## Reaching a target lattice parameter c in Nb2CN (R-3m) by adjusting the share of Nb replaced by Ti

For Nb2CN (R-3m), the aim is a lattice parameter c of 15.446 Å, within 0.005 Å. The share of Nb replaced by Ti is varied, and each setting is calculated with PBE in the unnamed plane-wave code. The accessible settings are limited to 0, 7.14, 12.5 and 25 %.

At 0 %, the first calculation gives 15.501 Å. The first run used an extreme setting, and its value was too high. Only settings on one side therefore remain. The next run uses 7.14 %. It gives 15.447 Å. The target of 15.446 Å is thus met within the tolerance. The search ends after two runs.